**Mean nearest-neighbour distance of crystals that contain molybdenum: search for a target value**

To find which of 12 crystals that contain molybdenum has a mean nearest-neighbour distance of 1.97 Å within 0.03 Å, candidates are calculated singly with PBEsol in the unnamed code. The mean atomic mass is already known for each candidate:

```json
[
  {"candidate": "WMo (Pmm2)", "mean atomic mass (u)": 139.90},
  {"candidate": "TiMo5 (P4/mmm)", "mean atomic mass (u)": 87.94},
  {"candidate": "AlCu2Mo (P4/mmm)", "mean atomic mass (u)": 62.51},
  {"candidate": "W3Mo5 (Im-3m)", "mean atomic mass (u)": 128.91},
  {"candidate": "TiNb2Mo3 (P4/mmm)", "mean atomic mass (u)": 86.92},
  {"candidate": "VMo2 (I4/mmm)", "mean atomic mass (u)": 80.95},
  {"candidate": "VMoC2 (R3m)", "mean atomic mass (u)": 42.73},
  {"candidate": "MoSe3O12 (P4)", "mean atomic mass (u)": 32.80},
  {"candidate": "W3Mo (Cmcm)", "mean atomic mass (u)": 161.87},
  {"candidate": "TiMoGe (P3m1)", "mean atomic mass (u)": 72.15},
  {"candidate": "LaMo2B2 (I4/mmm)", "mean atomic mass (u)": 70.49},
  {"candidate": "CoAgMo6 (Pm-3)", "mean atomic mass (u)": 92.81}
]
```

Among crystals that contain molybdenum, a higher mean atomic mass has mostly gone with a larger mean nearest-neighbour distance in earlier results. The search uses this to pick the next candidate.

First, TiNb2Mo3 is calculated: 2.74 Å. With the value too high, the next candidate is MoSe3O12, with a lower mean atomic mass (32.80 u). It yields 1.71 Å. A linear estimate from the last two results gives a mean atomic mass of about 46.46 u. Of the remaining candidates, VMoC2 (42.73 u) is closest. It yields 1.96 Å. This is the crystal that was looked for, and the search ends.